The question here is which biaxial strain in the (0001) plane gives LiHF2 (R-3m) an in-plane stress of -0.70 GPa, within 0.20 GPa, and we settled it with revPBE+D3(BJ) calculations in CP2K 2026.2. Calculations are available only at -2, -1, +1 and +2 %, so the answer is limited to these settings.

At -2 %, the starting point, the result is -1.70 GPa. It is known that more stretching needs more tensile stress. As the value so far is too low, the search turned to -1 %, where the result was -0.81 GPa. That is close enough to the target, -0.70 GPa, and the search stops here after two runs.